## Target band gap of ZnCd3Te4 (Cm): search over thickness of a film with (010) faces

At which thickness of a film with (010) faces does the band gap of ZnCd3Te4 (Cm) reach 1.76 eV, within 0.04 eV? This is determined by calculations with PBEsol in GPAW. No settings other than 4.5, 6.8, 9 and 11.3 Å were considered in the calculations.

The first run, at 6.8 Å, gives 1.92 eV.

The result lies above the target. To find the direction, a second run is performed at 9 Å, which yields 1.75 eV.

The target 1.76 eV is thereby reached within the tolerance, and no further runs were made.